NbAs (I4_1md): finding the biaxial strain in the (100) plane that gives the wanted volume per atom

Which biaxial strain in the (100) plane brings the volume per atom of NbAs (I4_1md) to 17.094 Å³, give or take 0.050 Å³? The calculations below, done with PBEsol in Quantum ESPRESSO 7.5, settle it. The available runs are at -3, -1.5, 0, +1.5 and +3 %, and computing at any other setting was not possible.

At 0 %, the first calculation comes out at 17.195 Å³. The value so far is too high. Since stretching a crystal usually gives it more volume, the next setting to try is -3 %, which gave 16.678 Å³.

Between -3 % and 0 % the target is crossed, so -1.5 % comes next. That gives 16.938 Å³. Since -1.5 % and 0 % are adjacent settings and their results straddle 17.094 Å³ without either landing within tolerance, there is nothing more to try. The nearest is 0 %, giving 17.195 Å³. Drawing a straight line between the two gives about -0.6 %.